Calculations with PBE+D3(BJ) (VASP) were used to establish which strain along [1-100] under uniaxial stress brings the transverse strain of ZrPt2Se6 (P-3m1) to 0.621 %, with a tolerance of 0.060 %. Only the settings -2, -1, +1 and +2 % were accessible in the calculations.

The search begins at +1 %, where the result is -0.310 %. It is known that a crystal that is stretched in one direction usually shrinks across it. With the current value too low, -1 % is chosen next and yields 0.322 %. Next, -2 % is chosen as the available setting nearest to -1.9 %, where a straight line through the last two results meets the target. It gives 0.655 %. Since this is within the tolerance, no further runs are needed, and the search is complete after three runs.